**Matching a target formation energy within crystals that contain zinc**

Which of these 15 crystals that contain zinc has a formation energy of -2.112 eV/atom, within 0.100 eV/atom? I answered this with r2SCAN+D3(BJ) calculations in the unnamed code, one candidate after another.

Below are the candidates with their known mean atomic mass.

| candidate | structure | mean atomic mass (u) |
|---|---|---|
| Zn2GeSnAs4 | I-4 | 78 |
| ZnCu2SnO4 | P4mm | 47 |
| Zn3Sn5O8 | P4mm | 57 |
| MgZnO2 | C2/m | 30 |
| Sc3ZnGaCdO8 | R3m | 36 |
| ScZn3InO6 | R3m | 41 |
| HfZnF6 | R-3 | 45 |
| Zn2SiGeSe6 | R3 | 71 |
| ZnHgSn2O4 | P4/nmm | 71 |
| ZnGeO3 | R-3 | 37 |
| ZnIn2SiO6 | I4/m | 42 |
| MgZnCdO3 | Cm | 42 |
| Zn2GaCuS4 | I-42m | 49 |
| ZnAlInO4 | R3m | 39 |
| Zn2AlCuS4 | I-42m | 44 |

In earlier results for crystals that contain zinc, the mean atomic mass and the formation energy mostly rise together, with a higher mean atomic mass usually meaning a higher formation energy. This guides my choice.

I start with ZnIn2SiO6, which gives -1.916 eV/atom. Too high, so I move to a lower mean atomic mass and pick ZnAlInO4 (39 u). The result is -2.319 eV/atom. Drawing a straight line through the two most recent results, the target corresponds to a mean atomic mass of roughly 41 u. Of the candidates left, ScZn3InO6 (41 u) is nearest, and its result is -2.142 eV/atom. This crystal meets the target within the tolerance, and I stopped after three runs.